A series of SevenNet-0 calculations with SevenNet 0.13.0 was used to identify the strain along [110] under uniaxial stress at which the density of Ta2NbCo9 (P4/mmm) comes to 11.235 g/cm³, within 0.005 g/cm³. Calculations are available only at the following settings: -1.5, -0.75, 0, +0.75 and +1.5 %.

The search started at 0 % with a result of 11.278 g/cm³. It is known that stretching a crystal usually lowers its density. As the value so far was too high, the search moved to +1.5 %, where the result was 11.232 g/cm³.

This agrees with the target of 11.235 g/cm³ within the tolerance, and the search ends after two runs. By interpolation, the setting that would give exactly 11.235 g/cm³ is estimated at about +1.402 %.